# ScAlGa4In2Se12 (P1): the biaxial strain in the (010) plane required for a prescribed minimum direct gap

To determine at which biaxial strain in the (010) plane the minimum direct gap of ScAlGa4In2Se12 (P1) comes to 1.487 eV (within 0.006 eV), we performed a series of GLLB-SC calculations with GPAW. The geometries were taken from earlier relaxations performed with PBEsol. Runs can be carried out only at -1.5, -0.75, 0, +0.75 and +1.5 %, with no intermediate settings.

The search starts at +1.5 % with a result of 1.452 eV. With the first run placed at one end of the range of settings and its result too low, all remaining candidates lie on a single side. Among them, 0 % comes next, and it gives 1.485 eV. The result lies close enough to 1.487 eV to fall within the tolerance, and no further runs are needed.